**Matching an elastic constant C12 specification within crystals of space group P-4m2**

This memo reports a search among 10 crystals of space group P-4m2 for one with an elastic constant C12 of 37 GPa, to within 1 GPa. Candidates are calculated one after another with PET-OMAD-S+D3(BJ) using UPET.

For each candidate, the formation energy is already known from earlier calculations:

```json
[
  {"candidate": "In2SbAs", "formation energy (eV/atom)": -0.04},
  {"candidate": "Ga2SbAs", "formation energy (eV/atom)": -0.15},
  {"candidate": "Zn6SeS5", "formation energy (eV/atom)": -0.82},
  {"candidate": "AlGa2In3As6", "formation energy (eV/atom)": -0.20},
  {"candidate": "GaAlP2", "formation energy (eV/atom)": -0.44},
  {"candidate": "Cd6SeS5", "formation energy (eV/atom)": -0.63},
  {"candidate": "KMgScN2", "formation energy (eV/atom)": -0.95},
  {"candidate": "Be2TeS", "formation energy (eV/atom)": -0.64},
  {"candidate": "Al2SbAs", "formation energy (eV/atom)": -0.17},
  {"candidate": "Mg2SeS", "formation energy (eV/atom)": -1.33}
]
```

Within crystals of space group P-4m2, the formation energy and the elastic constant C12 have tended to move in opposite directions: those with a higher formation energy mostly have a lower elastic constant C12. This informs the choice.

First up is Be2TeS, at 22 GPa.

The value is below target. A lower formation energy should help, so Mg2SeS (formation energy -1.33 eV/atom) was run next and gives 37 GPa.

Target of 37 GPa met. This crystal is the one the search was after.